We searched for the biaxial strain in the (001) plane that gave W2Si3Ge (Amm2) a mean nearest-neighbour distance of 2.609 Å, within 0.001 Å. The calculations used PBEsol in GPAW. The answer had to come from runs at 0, +0.8, +1.6 and +2.4 %. Those were the only settings allowed.

First we tried +1.6 %. That gave 2.601 Å. The value lay below the target. One run could not tell us which way to move. At +2.4 %, we got 2.594 Å.

We drew a straight line through the last two results. It hit the target near +0.69 %. We ran the closest setting, +0.8 %, and got 2.609 Å. This lay within the tolerance of the target, so we stopped.